Screening crystals of space group R-3m for a chosen linear thermal expansion coefficient at 300 K

Here the question was which of 12 crystals of space group R-3m reaches a linear thermal expansion coefficient at 300 K of 16.73 ×10⁻⁶/K, to within 0.50 ×10⁻⁶/K. The candidates were done one after another with PET-OMAD-S in UPET. From earlier calculations, the Debye temperature of each candidate is already known:

```json
[
  {"candidate": "TiAl2B6", "elastic Debye temperature (K)": 1063.03},
  {"candidate": "GaInN2", "elastic Debye temperature (K)": 498.68},
  {"candidate": "Ba2CuClO2", "elastic Debye temperature (K)": 198.08},
  {"candidate": "K4ZnAs2", "elastic Debye temperature (K)": 161.75},
  {"candidate": "Ca2BrN", "elastic Debye temperature (K)": 397.06},
  {"candidate": "Zr2TaB6", "elastic Debye temperature (K)": 766.27},
  {"candidate": "NaScSe2", "elastic Debye temperature (K)": 300.83},
  {"candidate": "GaAlN2", "elastic Debye temperature (K)": 834.03},
  {"candidate": "KBiS2", "elastic Debye temperature (K)": 247.47},
  {"candidate": "Sc2GaInN4", "elastic Debye temperature (K)": 563.39},
  {"candidate": "RbYS2", "elastic Debye temperature (K)": 298.85},
  {"candidate": "NaYO2", "elastic Debye temperature (K)": 458.51}
]
```

Among crystals of space group R-3m, a higher Debye temperature has mostly gone with a smaller linear thermal expansion coefficient at 300 K in earlier results. I used that to guide the choice.

1. I started with K4ZnAs2, which gives 29.38 ×10⁻⁶/K.
2. That is too high, so the next candidate should have a higher Debye temperature: Zr2TaB6, with a Debye temperature of 766.27 K. It gives 6.39 ×10⁻⁶/K.
3. The last two results, joined by a straight line, reach the target at a Debye temperature near 494.38 K. GaInN2 is the nearest remaining candidate, at 498.68 K, and comes out at 13.38 ×10⁻⁶/K.
4. Drawing a straight line through the last two points, the target should lie near a Debye temperature of 370.44 K. The closest remaining candidate is Ca2BrN at 397.06 K, which gives 16.75 ×10⁻⁶/K.

This crystal is the answer, since its result is within the tolerance of the target.